Using PBE in GPAW, we work through 16 crystals with the zinc-blende structure, one at a time, in search of a transverse speed of sound of 4.887 km/s within 0.200 km/s.

The following table shows the mean nearest-neighbour distance of each candidate, taken from earlier calculations.

| candidate | mean nearest-neighbour distance (Å) |
|---|---|
| CuCl | 2.356 |
| GaAs | 2.498 |
| CdTe | 2.856 |
| MgTe | 2.815 |
| AlP | 2.387 |
| TiAs | 2.495 |
| CuTe | 2.553 |
| GaBi | 2.789 |
| GeC | 1.999 |
| GaP | 2.401 |
| BAs | 2.085 |
| InBi | 2.957 |
| AlSb | 2.693 |
| BN | 1.569 |
| TiC | 2.048 |
| CdSe | 2.678 |

The choice follows a trend from earlier results for crystals with the zinc-blende structure: where the mean nearest-neighbour distance is larger, the transverse speed of sound is mostly lower. We begin with GaBi, which gives 1.699 km/s. We continue with AlP, whose mean nearest-neighbour distance is smaller at 2.387 Å, because the last result is too low. This yields 4.512 km/s. A straight line through the last two results crosses the target at a mean nearest-neighbour distance near 2.333 Å. We therefore calculate CuCl, whose mean nearest-neighbour distance of 2.356 Å is closest, and get 1.592 km/s. For CuCl, the result departs from the target despite the rule of thumb. The mean nearest-neighbour distance alone does not determine the outcome. To bring the result up, we take a crystal with a smaller mean nearest-neighbour distance, namely GeC at 1.999 Å. Its result is 5.059 km/s. With this value within the tolerance, the search has found its crystal after four runs.